Here we search 10 crystals that contain barium for a maximum zone-centre phonon frequency without LO shift of 1258.5 cm⁻¹. The tolerance is 20.0 cm⁻¹. We calculate one candidate after the other with MACE-MPA-0 in MACE. The table below lists the volume per atom for every candidate, taken from earlier calculations.

| candidate | structure | volume per atom (Å³) |
|---|---|---|
| BaSrLi8B4O12 | Cmmm | 11.537 |
| Ba2MoPbO6 | P4/mmm | 15.986 |
| Ba3Ta2PbO9 | P-3m1 | 16.475 |
| Ba2NbBiO6 | Amm2 | 17.291 |
| BaNi2SbAs | I4mm | 21.993 |
| Ba2GeO4 | I4/mmm | 15.445 |
| BaNi2AsP | I4mm | 19.292 |
| BaPbSO6 | F-43m | 16.764 |
| BaSrHf2O6 | Amm2 | 14.490 |
| BaPbSO2 | P4/mmm | 20.470 |

We can lean on earlier results for crystals that contain barium. In those, crystals with a larger volume per atom mostly had a lower maximum zone-centre phonon frequency without LO shift. The choice follows this trend.

We start with BaPbSO2. The result is 357.8 cm⁻¹. The result is too low. We move to a smaller volume per atom and take BaSrLi8B4O12 (11.537 Å³). It gives 1262.6 cm⁻¹. That is close enough to 1258.5 cm⁻¹. This crystal is the one we wanted.